We now ask at which biaxial strain in the (001) plane the strain normal to the plane of ZnHgI4 (P-4m2) reaches 1.676 %, to within 0.300 %, and we answer this with calculations using PET-OMat-S+D3(BJ) in UPET. Here the choice is limited: a run can be performed at -2.4, -1.2, +1.2 and +2.4 %, and at no other setting.

The search opens with a run at +1.2 %, which gives -1.660 %.

So far the result is too low. Physics tells us that a crystal that is stretched in a plane usually gets thinner across it, and following that hint we move to -1.2 %, where the value comes out at 1.534 %. That falls within the tolerance, so no further runs are needed, and the search is complete after two runs.